### Finding a crystal with a given maximum zone-centre phonon frequency without LO shift among crystals of space group I-4m2

There are 16 crystals of space group I-4m2 to choose from. The aim is a maximum zone-centre phonon frequency without LO shift of 679.8 cm⁻¹, within 30.0 cm⁻¹. Candidates are calculated one after the other with PBE in CP2K.

Each candidate is listed with its mean atomic mass, which is known beforehand.

```
candidate,mean atomic mass (u)
ZrHfSi2S8,48.5
Sc2GeTe4,96.1
Si2Ge3Sn,65.5
Al2GaSb3,81.5
Al2GaAs2P,50.8
In3SbP2,88.0
LaPdRuSn2,116.8
GePb3C2,119.7
RbZn2AsS,64.6
LuNbSi2O8,37.7
Si4SnC5,29.1
GaGeSbS4,56.1
Zn3SeS2,56.5
AlIn2P3,58.3
AlGa2SbAs2,73.0
ScTaO4,48.3
```

The choice is guided by a trend. For crystals of space group I-4m2, those with a higher mean atomic mass mostly show a lower maximum zone-centre phonon frequency without LO shift.

A first calculation, for AlIn2P3, gives a maximum zone-centre phonon frequency without LO shift of 399.7 cm⁻¹. This is too low. The next candidate should have a lower mean atomic mass. We take Si4SnC5, with a mean atomic mass of 29.1 u. It gives 868.0 cm⁻¹. On a linear estimate, the target corresponds to a mean atomic mass of about 40.8 u. The nearest remaining candidate is LuNbSi2O8, with a mean atomic mass of 37.7 u. It yields 1021.8 cm⁻¹. The result for LuNbSi2O8 moved away from the target, against the rule of thumb. The mean atomic mass is not all that counts. The search continues. To lower the value, a candidate with a higher mean atomic mass was selected. Zn3SeS2, with 56.5 u, gave 309.8 cm⁻¹. The last two results define a straight line. It reaches the target at a mean atomic mass of about 46.7 u. Among those left, ScTaO4 is closest, at 48.3 u, and gives 665.5 cm⁻¹. This crystal meets the requirement, and the search ends.